The pressure is varied for GeO2 (rutile). The aim is a lattice parameter c of 2.872 Å, with a tolerance of 0.001 Å. LAMMPS 22 Jul 2025 computes each run with rigid-ion Morse. The available settings are 0, 3, 6 and 9 GPa. No others can be used.

At 6 GPa, the first run yields 2.865 Å. The value so far is too low. We know that pressure usually shortens the lattice parameters. The next setting is therefore 0 GPa. It gives 2.880 Å. A straight line through the last two runs reaches the target at about 3.2 GPa. The nearest available setting is 3 GPa. It gives 2.872 Å. The result is close enough to 2.872 Å. No further run is needed.

Below is the complete list of runs, in the order in which they were done.

```
pressure (GPa)  c (Å)
6               2.865
0               2.880
3               2.872
```